A series of PBEsol calculations in VASP was undertaken to establish the biaxial strain in the (001) plane at which the volume per atom of HfPbO3 (I4/m) lies within 0.1 Å³ of 17.4 Å³. Calculations can be carried out only at the following settings: 0, +1, +2 and +3 %.

The initial run was made at 0 % and produced 16.6 Å³. It is established that stretching a crystal usually gives it more volume. Given that the value so far is too low, the next setting to examine is +1 %, and its result is 16.9 Å³. On a straight-line estimate through the last two results, the target lies at about +2.7 %. The next run was therefore made at +3 %, the nearest possible setting, and gave 17.4 Å³. The search is therefore complete, having required three runs in total.

The runs described above are listed below in the order in which they were carried out.

| strain (%) | volume per atom (Å³) |
|---|---|
| 0 | 16.6 |
| 1 | 16.9 |
| 3 | 17.4 |